**Matching a chosen minimum direct gap within a set of crystals that contain aluminium**

The question here is which of 12 crystals that contain aluminium has a minimum direct gap of 7.17 eV, within 0.10 eV. We calculate the minimum direct gap one candidate at a time, with PBE0@PBE in GPAW 26.7.0. We started from structures that had been relaxed with PBE. The table below lists the mean atomic mass of each candidate, which is already known.

```
candidate       structure  mean atomic mass (u)
AlGa2N3                Cc                 34.74
AlInSbP              Pmm2                 73.63
Mg2Al2GaInO8           Pm                 29.65
Li2AlGaO4            C2/m                 21.82
InAlN2              I-42d                 42.45
AlGa2P3              C222                 43.23
Al2GaAs2P           I-4m2                 50.75
InAlSb2               R3m                 96.33
AlSb          zinc blende                 74.37
AlAs          zinc blende                 50.95
Zn2Al2GaInO8           Pm                 35.52
AlGaInP3               Cm                 50.74
```

The search draws on a trend seen in earlier results for crystals that contain aluminium: a higher mean atomic mass mostly comes with a smaller minimum direct gap.

1. We start with InAlSb2, which gives 1.38 eV.
2. Below target. Going to a lower mean atomic mass, we calculate Li2AlGaO4 (21.82 u) and get 7.21 eV.

This crystal meets the target within the tolerance. The search took two runs in total.